Biaxial strain in the (001) plane required for a target mean nearest-neighbour distance in CsPbI3 (Pnma)

At which biaxial strain in the (001) plane does the mean nearest-neighbour distance of CsPbI3 (Pnma) reach 3.3309 Å, within 0.0008 Å? This is answered with r2SCAN calculations in VASP 6.6.1. The available settings are limited to -0.75, 0, +0.75 and +1.5 %.

The search begins at +1.5 %, with a result of 3.3481 Å.
Stretching a crystal usually moves its atoms apart. With the value too high, the next run uses +0.75 % and gives 3.3424 Å.
A straight line through the last two runs reaches the target at about −0.76 %. The nearest available setting, −0.75 %, gives 3.3312 Å.
This meets the target of 3.3309 Å within tolerance, so no further runs are needed.